The biaxial strain in the (10-10) plane at which the band gap of ZnSe (wurtzite) reaches 0.927 eV, within 0.020 eV, is sought by calculations with PBE in VASP. No settings other than -2.4, -1.2, 0, +1.2 and +2.4 % were considered in the runs.

The first calculation, at -2.4 %, results in 1.237 eV.
A value that is too high was obtained in the first run, which used the extreme setting. Only one side is therefore left, and -1.2 % is run next, giving 1.216 eV.
The last step went the right way but not far enough, so 0 %, further on, is tried next. It gives 1.182 eV.
The change was in the right direction but too small. A run further on, at +2.4 %, gives 0.925 eV.
The target is thus met within the tolerance after four runs.